Using PBEsol in VASP 6.6.1, I looked for the pressure at which the Fermi velocity of Al (fcc) equals 14.778 ×10⁵ m/s to within 0.010 ×10⁵ m/s. I could only run the calculations at 0, 2.5, 5 and 10 GPa, so the answer has to come from those settings.

The first calculation, at 0 GPa, comes out at 14.912 ×10⁵ m/s. At the edge of the available range, the first setting gives a value above the target. The search is thus restricted to one side. Setting 5 GPa is tried next and yields 14.752 ×10⁵ m/s. The target falls somewhere between 0 GPa and 5 GPa. At 2.5 GPa, between the two, I get 14.815 ×10⁵ m/s. No available setting meets the target of 14.778 ×10⁵ m/s within the tolerance. It sits between the results for 2.5 GPa and 5 GPa, which are neighbours, and the nearer one is 5 GPa at 14.752 ×10⁵ m/s. Interpolating linearly between the two puts the target at about 4.0 GPa.

The table below lists every run I have just described, in the order in which I carried them out.

\begin{tabular}{lr}
\hline
pressure (GPa) & mean Fermi velocity (×10⁵ m/s) \\
\hline
0 & 14.912 \\
5 & 14.752 \\
2.5 & 14.815 \\
\hline
\end{tabular}